# Search for the strain along [0001] under uniaxial stress that gives MgGeN2 (R-3m) the wanted Young's modulus

The aim is to find the strain along [0001] under uniaxial stress at which MgGeN2 (R-3m) has a Young's modulus of 356.41 GPa (within 1.00 GPa), using PBEsol calculations carried out with Quantum ESPRESSO. Only the settings -0.8, 0, +0.8 and +1.6 % were accessible in the calculations.

The first run, at 0 %, gives 364.47 GPa. A second run at +1.6 % is needed, since the first value lies above the target and says nothing about the direction. It returns 347.95 GPa.

Next, +0.8 % is chosen as the available setting nearest to +0.78 %, where a straight line through the last two results meets the target. It gives 356.30 GPa. With this value inside the tolerance, the search is complete.

All runs described above are listed below in the order in which they were made.

| strain (%) | Young's modulus (GPa) |
|---|---|
| 0 | 364.47 |
| 1.6 | 347.95 |
| 0.8 | 356.30 |